The goal is the biaxial strain in the (001) plane at which C4S3Cl4 (P-1) has a density of 1.931 g/cm³, to within 0.004 g/cm³. Each run uses HSE06+D3 in VASP 6.6.1. Runs are possible only at -1.5, -0.75, 0, +0.75 and +1.5 %.

Start at +0.75 %. This gives 1.886 g/cm³.

The result is too low, and stretching a crystal usually lowers its density. So -0.75 % is the next setting. It yields 1.929 g/cm³. The target is 1.931 g/cm³, and this result lies within the tolerance. We stop here.